Goal: an ionisation energy of 6.44 eV, within 0.03 eV, among 10 sheets that contain hafnium. Method: PBE0@PBE in GPAW, applied to one candidate after another. The geometries come from an earlier relaxation with r2SCAN+D3(BJ).

For each candidate, earlier calculations provide the band gap. These values are collected below.

```
candidate	form	band gap (eV)
Zr2Hf3SeS9	single layer	2.721
ZrHf4Se10	single layer	2.070
ZrHf3Se8	single layer	2.041
HfS2	3 layers	2.787
Hf2Se3S	2 layers	2.057
HfS3	3 layers	2.727
Hf3Se5S	2 layers	2.140
Hf2SeS3	single layer	2.505
HfSeS	turned 180°, Se over Hf	2.295
HfSe2	4 layers	1.972
```

Earlier results for sheets that contain hafnium show a trend. Those with a larger band gap mostly have a higher ionisation energy. We use this to guide the choice.

First candidate: ZrHf4Se10, with an ionisation energy of 6.37 eV.

Below the target, so we move to a larger band gap. Hf3Se5S (2.140 eV) yields 6.45 eV.

This is the crystal we wanted. No further candidates are needed.